## Looking for the biaxial strain in the (0001) plane that gives Ge3N4 (P31c) the wanted density

Task: tune the biaxial strain in the (0001) plane until Ge3N4 (P31c) has a density of 5.05 g/cm³, within 0.01 g/cm³. All runs are PET-OMat-S in UPET. The available settings are limited to -0.5, 0, +0.5 and +1 %, and the answer must be sought among these.

The first run, at 0 %, gives 5.09 g/cm³.

+0.5 % is the next setting to try, since the current value is too high and stretching a crystal usually lowers its density. It comes out at 5.05 g/cm³. Close enough to 5.05 g/cm³, so we're done.